Maximum zone-centre phonon frequency without LO shift of NaAlSi (P4/nmm) as a function of pressure

This part of the data set records a search for the pressure that brings the maximum zone-centre phonon frequency without LO shift of NaAlSi (P4/nmm) to 405.87 cm⁻¹, to within 2.00 cm⁻¹, using calculations with PET-OMAD-S in UPET. Calculations in this data set can be run only at 0, 2, 4 and 6 GPa, and no intermediate settings are available.

The first run, at 4 GPa, gives 418.87 cm⁻¹. The value is above the target. Since one run alone does not tell in which direction to go, a second one follows at 0 GPa, giving 392.84 cm⁻¹. Drawing a straight line through the two most recent results puts the target at about 2.0 GPa. The closest setting that can be used is 2 GPa, which gives 406.15 cm⁻¹. That result lies close enough to the target of 405.87 cm⁻¹, and no further runs were needed.